# Finding the share of As replaced by Sb that gives MgGeAs2 (I-42d) a target mean nearest-neighbour distance

Here I determine, with PET-OMat-S+D3(BJ) calculations in UPET 0.3.1, the share of As replaced by Sb at which MgGeAs2 (I-42d) has a mean nearest-neighbour distance of 2.553 Å within 0.008 Å. My calculations cover 0, 25, 50, 75 and 100 % and nothing else.

The first run, at 0 %, gives 2.484 Å. The first run uses the setting at one end of the range and gives a value that is too low. Only settings on one side remain, so 50 % comes next. It gives 2.552 Å. This result is within the tolerance, which ends the search after two runs.